The biaxial strain in the (001) plane at which the mean nearest-neighbour distance of Ba2TaFeO6 (P4/mmm) reaches 2.157 Å, within 0.001 Å, was determined from PBE calculations performed with VASP. The search is limited to the values -3, -2, -1 and 0 %, at which calculations can be performed.

A value of 2.135 Å resulted from the initial run at -3 %.

The value obtained so far was too low. Since stretching a crystal usually moves its atoms apart, the search moved to -2 %, which gave 2.148 Å.

A linear estimate from the previous two runs suggests -1.3 %. Accordingly, -1 % was chosen as the nearest available setting, yielding 2.157 Å.

This result agrees with the target within the tolerance, so that no further runs were required.